The question is at which strain along [0001] under uniaxial stress the volume per atom of Co3PtSi4 (R3) reaches 11.828 Å³, within 0.008 Å³. Calculations with PET-OMat-S in UPET are used to answer it. The accessible settings are limited to -1, 0, +1 and +2 %, and the answer is therefore confined to these values.

The first run, at 0 %, gave 11.807 Å³. The present result is too low, and because stretching a crystal usually gives it more volume, the appropriate side of the range is clear. The next run, at +2 %, returned 11.890 Å³. The target is enclosed by the runs at 0 % and +2 %. A run at +1 %, which lies between them, gave 11.847 Å³. No available setting gives a result within the tolerance. The two settings on either side of the target of 11.828 Å³ are 0 % and +1 %, and the closer of them is +1 %, which gave 11.847 Å³. Linear interpolation between their results indicates a setting of about +0.5 %.

The table below records each of these runs in the sequence in which it was performed.

```
strain (%),volume per atom (Å³)
0,11.807
2,11.890
1,11.847
```